The aim is to find the biaxial strain in the (010) plane at which the volume per atom of SnPb5Se6 (P2/m) reaches 29.3 Å³, within 0.1 Å³. This is determined by calculations with r2SCAN in GPAW 26.7.0. Runs can be performed at -0.8, 0, +0.8 and +1.6 %, and at no other setting.

The first run, at 0 %, gives 29.0 Å³. It is known that stretching a crystal usually gives it more volume. As the value was too low, the search moved to +0.8 %, and the result was 29.3 Å³. This meets the target within the tolerance. In total, two runs were needed.